This section looks for the biaxial strain in the (110) plane that brings the mean nearest-neighbour distance of ZrC (rock salt) to 2.3718 Å within 0.0008 Å. Each run is an r2SCAN calculation in VASP 6.6.1. You can pick from 0, +0.8, +1.6 and +2.4 %, and no other settings are possible for the runs.

The first setting is 0 %, which gives 2.3565 Å. The result so far is too low. Since stretching a crystal usually moves its atoms apart, the next run uses +0.8 %, which gives 2.3614 Å. Fitting a straight line to the last two points gives about +2.50 %. The closest setting we can use is +2.4 %, with a result of 2.3719 Å. That falls within the tolerance, so the search is finished.